Here the question is which of 9 tantalum vacancies in crystals that contain sulfur reaches a defect formation energy of 4.8 eV, give or take 0.1 eV. The defect formation energy is computed for one candidate at a time, with PBE+D3(BJ) in the unnamed plane-wave code.

From earlier calculations we already know the outward shift of the neighbours of every candidate, as the following table shows.

| candidate | crystal structure | defect | mean outward shift of neighbours (Å) |
|---|---|---|---|
| TaMoSeS3 | P3m1 | Ta vacancy, cell of 23 atoms | 0.03 |
| TaMoTeS3 | P3m1 | Ta vacancy, cell of 23 atoms | 0.05 |
| Ta2PdSe3S3 | Cm | Ta vacancy (next to 3 S and 4 Se), cell of 26 atoms | 0.08 |
| TaWSe3S | P3m1 | Ta vacancy, cell of 23 atoms | 0.03 |
| TaMoSe2S2 | P-6m2 | Ta vacancy, cell of 23 atoms | 0.04 |
| TaBiS4 | Cm | Ta vacancy, cell of 35 atoms | -0.08 |
| Ta2WMoS8 | Cm | Ta vacancy (site 1 of 2), cell of 23 atoms | 0.08 |
| TaMoS4 | P-6m2 | Ta vacancy, +1% biaxial strain in the (0001) plane, cell of 23 atoms | 0.03 |
| TaWS4 | P-3m1 | Ta vacancy, cell of 47 atoms | 0.02 |

We can use a trend from earlier results for tantalum vacancies in crystals that contain sulfur: those with a larger outward shift of the neighbours mostly show a higher defect formation energy.

The search begins with the Ta vacancy in TaWS4, for which the defect formation energy is 5.6 eV.

This is too high, so we move to a crystal with a smaller outward shift of the neighbours: the Ta vacancy in TaBiS4, with -0.08 Å. It gives 4.9 eV.

This crystal meets the target within the tolerance, and no further candidates need to be checked.